Matching a chosen minimum direct gap within crystals with the wurtzite structure

Of 9 crystals with the wurtzite structure, one is sought whose minimum direct gap is 6.60 eV, within 0.10 eV. Runs use G0W0@PBE in VASP 6.6.1, one candidate after another. The structures had been relaxed beforehand with PBEsol. The table lists the mean atomic mass of each candidate, which is already known.

| candidate | mean atomic mass (u) |
|---|---|
| BP | 20.89 |
| MgS | 28.18 |
| MgTe | 75.95 |
| BeO | 12.51 |
| AgCl | 71.66 |
| BeS | 20.54 |
| BeTe | 68.31 |
| AlP | 28.98 |
| BeSe | 43.99 |

In earlier results for crystals with the wurtzite structure, the minimum direct gap was mostly smaller where the mean atomic mass was higher. This rule, limited to crystals with the wurtzite structure, informs the selection. For AlP, the first candidate, the minimum direct gap is 3.34 eV. Too low. The next candidate should have a lower mean atomic mass, so BeO (12.51 u) is tried. It gives 10.38 eV. A straight line through the last two results puts the target at a mean atomic mass of about 21.35 u. Of those left, BP comes nearest (20.89 u) and gives 3.61 eV. Joining the last two points with a straight line gives a mean atomic mass near 17.19 u. BeS, with 20.54 u, is nearest among the rest and gives 6.65 eV. This crystal is the one sought. The search is complete after four runs.